Control of mean nearest-neighbour distance in ScIn3O6 (R3) by shear strain between [1-100] and [11-20]

This section searches for the shear strain between [1-100] and [11-20] that gives ScIn3O6 (R3) a mean nearest-neighbour distance of 2.118 Å, with a tolerance of 0.001 Å. All runs use PBE, as implemented in Quantum ESPRESSO 7.5. Calculations are available only at 0, +1.5, +3 and +4.5 %.

At +4.5 %, the first run yields 2.111 Å. With the extreme setting already giving too low a value, only settings in one direction are left to test. Next is +3 %, with a result of 2.114 Å. A straight line through the last two runs reaches the target at about +1.0 %. The nearest available setting is +1.5 %, which gives 2.118 Å. The result lies within the tolerance, so the search stops here.